## Searching crystals of space group R-3c for a wanted minimum direct gap

Using the unnamed code with HSE06, we calculate the minimum direct gap of 8 crystals of space group R-3c one at a time until one comes within 0.20 eV of 7.71 eV. The structures used here come from a prior relaxation with PBE. The candidates and their known mean atomic mass are as follows.

\begin{tabular}{lr}
\hline
candidate & mean atomic mass (u) \\
\hline
Rh2O3 & 50.8 \\
In2O3 & 55.5 \\
NbCuO3 & 40.9 \\
AlBO3 & 17.2 \\
Ga2O3 & 37.5 \\
GaBO3 & 25.7 \\
LaGaO3 & 51.3 \\
Sc2O3 & 27.6 \\
\hline
\end{tabular}

The choice is guided by earlier results for crystals of space group R-3c: those whose mean atomic mass is higher mostly have a minimum direct gap that is smaller. The first candidate is In2O3, with a minimum direct gap of 2.47 eV. The last result is too low, which points to a crystal with a lower mean atomic mass. For GaBO3, with 25.7 u, we get 5.73 eV. Too low, so a lower mean atomic mass is called for. The next choice is AlBO3, at 17.2 u, and it yields 7.94 eV. Where does this leave the search? Judging by the results and the rule used to choose candidates, the wanted mean atomic mass lies between 17.2 u and 25.7 u. None of the remaining candidates sits in that window, so the search ends after three runs. The best we found was 7.94 eV for AlBO3.